Biaxial strain in the (111) plane as a control parameter for the density of BN (zinc blende)

The question addressed here is the biaxial strain in the (111) plane needed for the density of BN (zinc blende) to reach 3.44 g/cm³ within 0.01 g/cm³. It is answered by SevenNet-0 calculations run in SevenNet. Calculations are available only at -1, -0.5, 0, +0.5 and +1 %.

The initial run is made at 0 % and gives 3.48 g/cm³. It is known that stretching a crystal usually lowers its density. Given a result that is too high, the search continued with +0.5 %, which gave 3.45 g/cm³. The search ends at +0.5 % with a value of 3.45 g/cm³, which lies within the tolerance.